# Screening films that contain indium by work function

The search is for a crystal among 14 films that contain indium whose work function is 2.979 eV, within 0.070 eV. Candidates are calculated one at a time with PBE in VASP 6.6.1. The mean nearest-neighbour distance of every candidate is known from previous calculations and is collected in the following table.

```
candidate          crystal structure                     film  mean nearest-neighbour distance (Å)
In2B5N7(110)                       –   9 Å, In at the surface                                 1.65
NaIn(001)                      Fd-3m                    9.3 Å                                 3.23
InAs(010)                  rock salt                   10.2 Å                                 2.80
LuInAu2(110)                 Heusler                    7.4 Å                                 2.98
InAg2(11-20)                    R-3m                    6.3 Å                                 2.88
InAg(100)                       C2/m                    7.3 Å                                 2.96
YSc2In2N5(100)                  C2/m                    4.7 Å                                 2.16
InCuAu(001)                     Cmcm                    4.5 Å                                 2.73
Zr2InNi2(100)                 P4/mbm                   10.8 Å                                 2.61
InAu2SnSb2(11-20)                R3m                    4.8 Å                                 2.79
InPdSn(11-20)                   P3m1                    3.4 Å                                 2.65
La3Al2Ga3In(100)                   –  13 Å, In at the surface                                 2.88
InBPN(11-20)                     R3m                    5.1 Å                                 1.75
Sc4GaIn(11-20)                 P-6m2                    9.9 Å                                 2.92
```

Earlier results for films that contain indium show that those with a larger mean nearest-neighbour distance mostly have a smaller work function. This relation guides the choice among the candidates.

1. First, InBPN(11-20) is calculated. Its work function comes out as 4.933 eV.
2. This is too high, so a crystal with a larger mean nearest-neighbour distance comes next: NaIn(001), with a mean nearest-neighbour distance of 3.23 Å. It gives 2.979 eV.

With this result the search is complete after two runs, and this crystal is the one sought.